Which biaxial strain in the (010) plane gives the wanted volume per atom for Ti2NbWO8 (P2/m)

The task is to find the biaxial strain in the (010) plane at which the volume per atom of Ti2NbWO8 (P2/m) reaches 11.088 Å³, within 0.020 Å³. Calculations with PBE in SIESTA 5.4.2 answer it. Only -2, -1, 0, +1 and +2 % can be used. Other settings are not available for runs.

The opening run uses 0 %. It yields 11.211 Å³. The value so far is too high. It is known that stretching a crystal usually gives it more volume. The next setting is therefore −2 %. It gives 10.985 Å³. A linear estimate from the last two runs points to about −1.1 %. The closest setting that can be used is −1 %. The result there is 11.093 Å³. This is within the tolerance. The search ends.